### Candidates among crystals of the CdI2 type for a set formation energy

Among 14 crystals of the CdI2 type, we look for one with a formation energy of −0.51 eV/atom ± 0.02 eV/atom. Candidates are calculated one by one with PBEsol in VASP.

The table lists the volume per atom of each candidate, taken from earlier calculations.

```
candidate  volume per atom (Å³)
CoTe2                    21.516
Co2Ru                    11.480
Ti2N                     12.090
RhTe2                    23.341
VFe2                     11.031
MgSi2                    19.008
CaSi2                    20.885
Al2Re                    14.284
BaSi2                    24.437
NiSi2                    12.402
SrSi2                    22.776
VCo2                     10.935
PtBi2                    26.426
BaPb2                    36.331
```

The choice follows a trend from earlier results for crystals of the CdI2 type: where the volume per atom is larger, the formation energy is mostly lower. NiSi2 is calculated first and gives −0.23 eV/atom. The last result is above the target, so MgSi2 follows, whose volume per atom of 19.008 Å³ is larger. It yields 0.05 eV/atom. The result for MgSi2 moved away from the target, against the rule of thumb, so the volume per atom is not all that counts. The search continues. To bring the value down, the next choice has a larger volume per atom: PtBi2, with 26.426 Å³, giving −0.20 eV/atom. A linear estimate from the last two results places the target near a volume per atom of 35.624 Å³. The closest candidate left is BaPb2, at 36.331 Å³, which yields −0.51 eV/atom. This crystal is the match, and the search concludes.